At which strain along [0001] under uniaxial stress does the uniaxial stress of ZrMoCN (P3m1) reach −8.926 GPa, within 1.000 GPa? Calculations with PBEsol in VASP answer this. Runs could be performed at -3, -1.5, +1.5 and +3 % and at no other settings.

Starting at −1.5 %, the value obtained is −4.459 GPa. The value so far was too high. Since more stretching needs more tensile stress, the next run moved to −3 %, which gave −8.826 GPa. Since this is within the tolerance of the target value, the search was complete after two runs.